# Candidate search for a given effective electron mass among crystals of space group Amm2

Target: an effective electron mass of 0.937 mₑ, within 0.030 mₑ, among 10 crystals of space group Amm2. Candidates are calculated one at a time with PBE in CP2K 2026.2. Geometry relaxation was done separately, with PBEsol.

Band gap from earlier calculations, by candidate:

```
candidate,band gap (eV)
KNaY4Cu2S8,0.8
NbTlPb2O6,1.3
Ga3InN4,0.8
Y3BiSe2O4,1.8
KHf2BiO6,3.6
NbSn2SbO6,1.2
KTi2BiO6,2.4
BaSrPb2HF7,3.3
KZr2BiO6,3.5
Sr2HfPbO6,1.0
```

Earlier results for crystals of space group Amm2 show that those with a larger band gap mostly have a larger effective electron mass. This guides the choice of candidates.

NbTlPb2O6 is calculated first: 0.546 mₑ. Below target. KTi2BiO6, whose band gap is larger at 2.4 eV, gives 1.378 mₑ. By a linear estimate from the last two results, the target lies at about 1.8 eV in band gap. Next is Y3BiSe2O4 (1.8 eV): 0.917 mₑ. This crystal satisfies the search for 0.937 mₑ. Total: three runs.